### Matching a wanted electron affinity within a set of sheets that contain tungsten

The target is an electron affinity of 4.240 eV, within 0.080 eV, and the candidates are 13 sheets that contain tungsten. Calculations with PBE+D3(BJ) in GPAW are run for one of them at a time. Before choosing, we list the mean nearest-neighbour distance of each candidate, which earlier calculations have already provided.

```
candidate	form	mean nearest-neighbour distance (Å)
WMoS4	4 layers	2.403
NbReWS6	single layer	2.403
TaWS4	single layer	2.428
WSe2	5 layers	2.535
NbWS4	single layer	2.422
W2MoSe2S4	single layer	2.432
WMoSe2S2	2 layers	2.446
WSeS	single layer	2.455
WTeS	single layer	2.524
W2MoS6	single layer	2.406
W2SeS3	single layer	2.429
W2Se3S	single layer	2.473
ZnWO4	2 layers	1.855
```

For sheets that contain tungsten, earlier results suggest that where the mean nearest-neighbour distance is larger, the electron affinity is mostly smaller. That points us toward the next candidate.

We start with W2MoSe2S4, which gives 3.785 eV. Since the value is too low, we pick a candidate with a smaller mean nearest-neighbour distance. That is WMoS4, at 2.403 Å, which yields 4.296 eV. With this crystal the target of 4.240 eV is met, and the search ends after two runs.